### ZrSi3O8 (Fmm2): finding the biaxial strain in the (100) plane that gives the wanted density

We want the density of ZrSi3O8 (Fmm2) to be 2.024 g/cm³, give or take 0.005 g/cm³. The setting we change is the biaxial strain in the (100) plane. Each run is an r2SCAN calculation in VASP. Only a fixed set of settings can be run: -1.5, 0, +1.5 and +3 %.

We start at 0 %. The result is 2.052 g/cm³.

The last value was too high. Since stretching a crystal usually lowers its density, the right move is toward +1.5 %. The result there is 2.022 g/cm³.

This is close enough to the target of 2.024 g/cm³, and we stop after two runs.